# Worked exercise: screening crystals that contain germanium for a given effective electron mass

Using PBE in FLEUR MaX-R8.1, we calculated the effective electron mass of one candidate at a time, looking among 12 crystals that contain germanium for a value of 0.11 mₑ within 0.01 mₑ. All crystal structures had been relaxed beforehand with rev-vdW-DF2.

Earlier calculations had given the band gap for every candidate. These values are collected in the following table.

\begin{tabular}{lrr}
\hline
candidate & structure & band gap (eV) \\
\hline
GePbO2 & P4mm & 1.0 \\
Sc2Ge2Se5 & P-3m1 & 0.8 \\
GeBi3SbTe7 & P3m1 & 0.3 \\
GeBi3SbS7 & P3m1 & 0.6 \\
MgGeO2 & P4/nmm & 1.0 \\
GeC & P6\_3/mmc & 0.5 \\
GeSnO2 & P4mm & 0.7 \\
GePbO2 & P4/nmm & 1.4 \\
Y2Ge2Te5 & P-3m1 & 0.9 \\
Sc2Ge2S5 & P-3m1 & 0.9 \\
Ge2As2Te5 & P-3m1 & 0.3 \\
Sc4GeTe7 & P-3m1 & 0.4 \\
\hline
\end{tabular}

For crystals that contain germanium, earlier results indicated that a larger band gap mostly went with a larger effective electron mass. We used this to choose among the candidates.

The search started with GePbO2 (P4/nmm). Its effective electron mass was 0.33 mₑ. Since the last result was too high, a candidate with a smaller band gap was taken. For Y2Ge2Te5 (0.9 eV), 0.19 mₑ was obtained. Treating the last two results as lying on a straight line suggested a band gap of about 0.6 eV, so GeBi3SbS7, with 0.6 eV, was calculated next, yielding 0.23 mₑ. Contrary to the rule of thumb, the value for GeBi3SbS7 lay further from the target, which showed that band gap alone did not decide the outcome. We continued. Being too high, the result led to the choice of GeBi3SbTe7, a crystal with a smaller band gap of 0.3 eV, which yielded 0.11 mₑ. This crystal fell within the tolerance, so the search was complete after four runs.